Goal: a lattice parameter b of 3.6279 Å for NbVO5 (Cm), within 0.0050 Å, by choice of pressure. The runs are done with PBEsol in VASP. The calculations can be set up for the following settings and no others: 0, 4, 8, 12 and 16 GPa.

The search begins at 0 GPa, with a result of 3.7008 Å. The value so far is too high. Since pressure usually shortens the lattice parameters, the next run uses 4 GPa. It gives 3.6738 Å.

The linear estimate from the last two runs is about 10.8 GPa. We use the closest setting, 12 GPa, and get 3.6265 Å. The value is close enough to the target, so the search ends after three runs.